Our candidates are 14 films that contain titanium. The goal is a work function of 4.96 eV, within 0.07 eV. Each calculation uses PBE in VASP and covers one crystal. The table below lists the mean nearest-neighbour distance for every candidate, taken from earlier calculations.

| candidate | crystal structure | film | mean nearest-neighbour distance (Å) |
|---|---|---|---|
| Ti2Nb(111) | – | 14 Å, Nb at the surface | 2.872 |
| TiAgPd2(100) | Pmmn | 9.2 Å | 2.637 |
| TiSiC2(11-20) | P3m1 | 4.8 Å | 1.890 |
| Hf2TiN3(010) | Immm | 4.5 Å | 2.177 |
| Ti2C(11-20) | R-3m | 6.2 Å | 2.048 |
| HfTiN2(10-10) | P-3m1 | 10.7 Å | 2.155 |
| TiVW2N2(100) | Imm2 | 4.2 Å | 2.088 |
| TiWC(11-20) | P3m1 | 4.5 Å | 2.048 |
| Ti2Ta(111) | – | 14 Å, Ta at the surface | 2.884 |
| TiPtSi2(010) | Pmc2_1 | 4.7 Å | 2.463 |
| TiTa(0001) | – | 9 Å, Ta at the surface | 2.875 |
| TiW2(100) | Fmmm | 6.3 Å | 2.627 |
| ZrTiSi2(100) | Pmn2_1 | 5.6 Å | 2.503 |
| TiTaSi2(010) | – | 8 Å, Ta at the surface | 2.634 |

Earlier results give us a rule of thumb for films that contain titanium. When the mean nearest-neighbour distance is larger, the work function is mostly larger too. This guides which candidate we try.

Our first calculation is for TiW2(100). It gives 3.88 eV. The result is too low. We move to a larger mean nearest-neighbour distance and take Ti2Ta(111) (2.884 Å). It gives 4.95 eV. This is the crystal we were looking for.